Which of these 11 boron-doped crystals has a change in volume per atom of -1.53 %, within 0.20 %? I calculate the change in volume per atom one candidate at a time, with GFN1-xTB in tblite.

Known distances to the site's neighbours of the candidates, from earlier calculations:

```
candidate  crystal structure                                                                defect  mean distance to neighbours (Å)
SiGe5Sn2                P3m1                                             B-doped, cell of 32 atoms                            2.254
Ge11Sn                  P3m1                                             B-doped, cell of 48 atoms                            2.263
SiC7                   P-42m    B-doped, +0.8% biaxial strain in the (001) plane, cell of 32 atoms                            1.728
Ti4C3N                  R-3m                                             B-doped, cell of 32 atoms                            2.165
AlP              zinc blende                                             B-doped, cell of 54 atoms                            2.184
InMo6Se8                 R-3                                             B-doped, cell of 30 atoms                            2.253
Ti2CN                 P4/mmm                                             B-doped, cell of 32 atoms                            2.150
Si3Ge2Sn                P3m1                                             B-doped, cell of 24 atoms                            2.202
Si3Ge2C                 P3m1  B-doped, +2.25% biaxial strain in the (0001) plane, cell of 24 atoms                            2.031
Si7SnC8                   Cm                                             B-doped, cell of 32 atoms                            2.021
Ge                  P4_32_12                                             B-doped, cell of 24 atoms                            2.222
```

Among boron-doped crystals, a larger distance to the site's neighbours has mostly gone with a smaller change in volume per atom in earlier results. This guides my choice.

I start with B-doped Si7SnC8. Its change in volume per atom comes out at 1.28 %. The result is above the target, so the next pick has a larger distance to the site's neighbours. That is B-doped Ge, with 2.222 Å, and it gives -3.53 %. A straight line through the last two results puts the target at a distance to the site's neighbours of about 2.138 Å. Of those left, B-doped Ti2CN comes nearest, at 2.150 Å. It gives 0.71 %. Linear estimate: the target lies near a distance to the site's neighbours of 2.188 Å. The closest remaining candidate is B-doped AlP (2.184 Å), which gives -1.69 %. So this is the one, and I stop here.